# Finding the strain along [110] under uniaxial stress at which CdTe (zinc blende) reaches a target transverse strain

At what strain along [110] under uniaxial stress is the transverse strain of CdTe (zinc blende) equal to 0.362 %, within 0.080 %? We answer with PBE runs in GPAW. Runs are possible only at -2.4, -1.2, +1.2 and +2.4 %.

A first run at −2.4 % yields 0.765 %. With the value too high and given that a crystal that is stretched in one direction usually shrinks across it, the search moves to +1.2 %. Result: −0.387 %. A straight line through the last two runs reaches the target at about −1.1 %. The nearest available setting is −1.2 %, which gives 0.384 %. This matches 0.362 % within the tolerance, which ends the search.

The complete sequence of runs is given in the table that follows.

```
strain (%)  transverse strain (%)
−2.4                        0.765
1.2                        −0.387
−1.2                        0.384
```